## Screening films that contain thorium for a chosen surface energy

Which of these 11 films that contain thorium has a surface energy of 1.26 J/m², within 0.04 J/m²? To answer that, the candidates were calculated one at a time with r2SCAN in the unnamed code.

Previous calculations provide the mean nearest-neighbour distance of all candidates, as follows:

```
candidate      crystal structure    film  mean nearest-neighbour distance (Å)
Th2Ga(101)                I4/mcm   9.1 Å                                 3.05
Th2Ag(101)                I4/mcm  11.3 Å                                 3.09
ThPd2Si2(100)             I4/mmm   8.4 Å                                 2.55
ThB12(001)                 Fm-3m   7.6 Å                                 1.76
ThBi2(100)                P4/nmm   6.8 Å                                 3.23
Th3Si2(101)               P4/mbm   7.3 Å                                 2.80
ThRh2Si2(100)             I4/mmm   4.1 Å                                 2.44
ThGe2(001)                  Cmcm   9.9 Å                                 2.74
ThPb(11-20)                 R-3m   8.7 Å                                 3.35
ThGaRh(10-10)              P-62m  18.4 Å                                 2.75
Th3Ge2(101)               P4/mbm   3.6 Å                                 2.91
```

The choice is guided by earlier results for films that contain thorium: in those, a larger mean nearest-neighbour distance mostly came with a lower surface energy.

The search begins with ThB12(001). Its surface energy is 3.66 J/m². The result is above the target. I therefore moved to a crystal with a larger mean nearest-neighbour distance, namely Th2Ag(101) (3.09 Å), which gives 1.26 J/m². This is close enough to the target of 1.26 J/m², so the search ends here, after two runs.